The question is at which strain along [0001] under uniaxial stress the mean nearest-neighbour distance of Li3As (P6_3/mmc) reaches 2.539 Å, within 0.002 Å. I answered it with PBEsol calculations in VASP. Runs are restricted to the following settings: 0, +1, +2 and +3 %.

The first run is at 0 % and gives 2.527 Å.

So far the value is too low. The next setting follows from the fact that stretching a crystal usually moves its atoms apart, which points to +1 %. Its result is 2.538 Å.

This is close enough to 2.539 Å, and the search ends after two runs.